We determine the pressure at which the mean nearest-neighbour distance of AlGa6InSb8 (F-43m) reaches 2.6503 Å, within 0.0020 Å, using r2SCAN calculations in VASP. Calculations are available only at 0, 0.5, 1, 1.5 and 2 GPa.

A first run at 0 GPa returns 2.6706 Å. It is known that pressure usually brings the atoms closer together. As the result was too high, the search moved to 0.5 GPa and obtained 2.6624 Å. The last step moved in the right direction but not far enough, so the next run is at 1 GPa, further on. It gives 2.6547 Å. A straight line through the last two runs reaches the target at about 1.29 GPa. The nearest available setting, 1.5 GPa, gives 2.6470 Å. The search ends unsuccessfully: 1 GPa and 1.5 GPa are neighbours whose results enclose 2.6503 Å, yet both miss the tolerance. Interpolating linearly gives about 1.29 GPa. Of the two, 1.5 GPa is closer, at 2.6470 Å.